Runs in UPET with PET-OMat-S are used to find the biaxial strain in the (010) plane at which the strain normal to the plane of TiO2 (Pbcn) comes to 2.495 %, to within 0.200 %. Runs are possible only at -2.4, -1.2, +1.2 and +2.4 %.

The first run, at +1.2 %, gives -1.117 %.

So far the result is too low. It is known that a crystal that is stretched in a plane usually gets thinner across it. The search therefore moves to -2.4 %, which gives 2.487 %. That is within the tolerance, so the search ends here.